## Target density for SrTe (rock salt): search over strain along [001] under uniaxial stress

Task: find the strain along [001] under uniaxial stress at which the density of SrTe (rock salt) reaches 4.676 g/cm³, within 0.008 g/cm³. Each run calculates the density with PBE in Quantum ESPRESSO. Each run must use one of the following settings: -2.4, -1.2, 0, +1.2 and +2.4 %.

Run 1 at 0 %: 4.715 g/cm³. So far the value is too high. Given that stretching a crystal usually lowers its density, +1.2 % is run next and produces 4.673 g/cm³. The target is met at +1.2 %, with 4.673 g/cm³. An exact value of 4.676 g/cm³ would lie at about +1.11 %, by interpolation.